# Search over number of layers for a target band gap of MoSeS (Cm)

Calculations with PBE+D3(BJ) in GPAW were used to find at which number of layers the band gap of MoSeS (Cm) came to 1.09 eV, within 0.04 eV. No runs were possible at settings other than 1, 2, 3 and 5 layers.

The first calculation was done at 1 layer and gave 1.57 eV. The value from the first run, made at the edge of the available settings, was too high. This left settings on one side only. 2 layers came next and gave 1.08 eV. That value was close enough to 1.09 eV, and the search stopped there, having taken two runs.